Using VASP with PBEsol, we change the pressure for CuBiO2 (P4mm) until its volume per atom lies within 0.06 Å³ of 13.44 Å³. You can run the calculation at 0, 2, 4 and 8 GPa, but at no other setting.

The run at 2 GPa comes first and returns 13.56 Å³. The current result is too high. Because pressure lowers the volume per atom, the step goes to 8 GPa. It gives 12.74 Å³.

Since the runs at 2 GPa and 8 GPa bracket the target, we try 4 GPa in between and get 13.24 Å³. Result: no suitable setting. The target 13.44 Å³ falls between the results of the adjacent settings 2 GPa and 4 GPa, both outside the tolerance. Best is 2 GPa, with 13.56 Å³, and a linear estimate gives about 2.8 GPa.

For reference, the following table collects the runs described above in the order in which they were made.

```
pressure (GPa)  volume per atom (Å³)
2                              13.56
8                              12.74
4                              13.24
```